**Density of Co3RuSi8 (C2/m) as a function of pressure**

Calculations with PBEsol, performed in VASP 6.6.1, are used to determine the pressure at which Co3RuSi8 (C2/m) attains a density of 5.41 g/cm³, within 0.01 g/cm³. Results may be obtained at 0, 1.5, 3, 4.5 and 6 GPa, but not at intermediate or other settings.

A first calculation at 6 GPa gives a value of 5.48 g/cm³. At this stage the result was too high. It is known that pressure raises the density. Accordingly, the search moved to 3 GPa, where the calculated value was 5.41 g/cm³. As this is within the tolerance of the target value, no further runs were made. The search required two runs.